Our aim is a crystal with a band gap of 1.827 eV, within 0.080 eV, among 12 crystals that contain aluminium. We calculate candidates one after the other with r2SCAN in GPAW.

The candidates and their formation energies, known from earlier calculations, appear in the table.

| candidate | structure | formation energy (eV/atom) |
|---|---|---|
| AlGaAg2Se4 | I-4 | -0.6378 |
| Al3In2Sb2P3 | Cm | -0.4076 |
| AlGaCdTe4 | I-4 | -0.5312 |
| Al4In2Sb3As3 | Cm | -0.3780 |
| Al3In3AsP5 | Cm | -0.5386 |
| Zr3Hf3AlSn | R-3 | -0.2682 |
| TaNb2AlW4 | P4/mmm | 0.0466 |
| ScAl3N4 | Cm | -1.6101 |
| TiAl2 | Pmmn | -0.2078 |
| AlB3Sb2N2 | Cm | 0.1570 |
| Al3AsP2 | Pmm2 | -0.7097 |
| Al2GaIn3As6 | Pm | -0.4619 |

Earlier results for crystals that contain aluminium show that those with a higher formation energy mostly have a smaller band gap, and this guides the choice.

Our first calculation, for Al3In2Sb2P3, yields a band gap of 1.360 eV. To bring the value up, we take Al3In3AsP5, a crystal with a lower formation energy of -0.5386 eV/atom. The result is 1.898 eV. This is the crystal in question, and the search ends after two runs.